This section searches 11 crystals of space group R3m for a maximum zone-centre phonon frequency without LO shift of 526.1 cm⁻¹, within 20.0 cm⁻¹. Calculations are done individually with MACE, using MACE-MPA-0.

Values of bulk modulus for each candidate, from earlier calculations, are listed below.

| candidate | bulk modulus (GPa) |
|---|---|
| CoNiPt2Si2 | 180 |
| Zr2Ti2MoC5 | 256 |
| InBP2 | 72 |
| MgCu4S5 | 67 |
| Ti3NbCN3 | 270 |
| NbVSiC | 176 |
| CdHg4TeS4 | 43 |
| Ga3In2P5 | 72 |
| Co3PtRh | 212 |
| LiInS2 | 46 |
| DyTlTeSe | 32 |

For crystals of space group R3m, earlier results indicate that a higher bulk modulus mostly goes with a higher maximum zone-centre phonon frequency without LO shift. The next candidate is chosen on this basis.

The first candidate is LiInS2. Its maximum zone-centre phonon frequency without LO shift comes out as 390.0 cm⁻¹.

Too low. Moving to a higher bulk modulus, the next run is Ga3In2P5 (bulk modulus 72 GPa), with a result of 355.2 cm⁻¹.

The result for Ga3In2P5 does not follow the trend in bulk modulus. The search is continued with this in mind. Since the value is below the target, NbVSiC is chosen next for its higher bulk modulus of 176 GPa. It yields 520.4 cm⁻¹.

NbVSiC meets the target with 520.4 cm⁻¹, after three runs.